## Screening crystals that contain boron for a given volume per atom

The aim is to find which of 13 crystals that contain boron has a volume per atom of 10.41 Å³, to within 0.60 Å³. The volume per atom is calculated for one candidate at a time with PBE in VASP 6.6.1.

The table below lists the known mean atomic mass of each candidate.

```
candidate	mean atomic mass (u)
BP (Pmma)	21
Ga3BSb2 (P-4m2)	77
Ru3B5 (P-6m2)	45
Hf2Al3B (Pmmm)	75
FeB2 (P6/mmm)	26
LiB2 (Imma)	10
Mg3B (P4/mmm)	21
B3C2 (P6_3/m)	11
B2BiN (P-4m2)	61
AlB3P4 (Cm)	23
Ti2BeAlB (P3m1)	29
Al3B2P (P-6m2)	22
BP (P6_222)	21
```

For crystals that contain boron, previous results indicate that the volume per atom is mostly larger where the mean atomic mass is higher, and the search makes use of this.

First to be calculated is AlB3P4, with a volume per atom of 13.84 Å³. Since the result is above the target, LiB2 is chosen next for its lower mean atomic mass of 10 u. Its result is 7.39 Å³. The result lies below the target. The next choice, Al3B2P, has a higher mean atomic mass of 22 u and gives 14.55 Å³. A straight line through the two most recent results gives an estimated mean atomic mass of 15 u for the target. B3C2, whose mean atomic mass of 11 u is the nearest available, gives 6.87 Å³. This is too low, so a crystal with a higher mean atomic mass comes next: BP (Pmma), whose mean atomic mass is 21 u. It gives 10.15 Å³. The result is within tolerance of the target, which identifies this as the crystal sought.